This exercise looks for a work function of 4.4 eV, within 0.1 eV, among 14 single layers. Candidates are run one after the other with PBE+D3(BJ) in VASP.

Known values of the mean nearest-neighbour distance from earlier calculations are given for all candidates in the table below.

```
candidate   mean nearest-neighbour distance (Å)
VCrS4                                    2.3217
Ta2PdSe2S4                               2.4351
CrNiO4                                   1.8993
TaBiSe2S2                                2.5747
HfTiTe10                                 2.8631
FeCoO4                                   1.8762
TiVTe4                                   2.7199
Hf2TaSe4S2                               2.5724
Ti2PTe2                                  2.5772
NbSnTe2Se2                               2.6871
Mn2FeO6                                  1.9048
TaSnTe4                                  2.8220
LaBr2                                    3.0401
NbWS4                                    2.4222
```

For single layers, earlier results link a larger mean nearest-neighbour distance to a smaller work function in most cases. The choice of candidates follows this rule. We start with VCrS4 and obtain a work function of 5.5 eV. We need a lower value and therefore a larger mean nearest-neighbour distance. The next candidate, NbSnTe2Se2 (2.6871 Å), yields 5.1 eV. Since the value is above the target, the next choice is TaSnTe4, whose mean nearest-neighbour distance is larger at 2.8220 Å. The result is 5.0 eV. This is too high, so the next candidate has a larger mean nearest-neighbour distance: LaBr2, with 3.0401 Å. It gives 4.0 eV. A straight line through the last two results puts the target at a mean nearest-neighbour distance of about 2.9529 Å. Of those left, HfTiTe10 comes nearest (2.8631 Å), and it gives 4.4 eV. This crystal is the one that was looked for, and the search ends.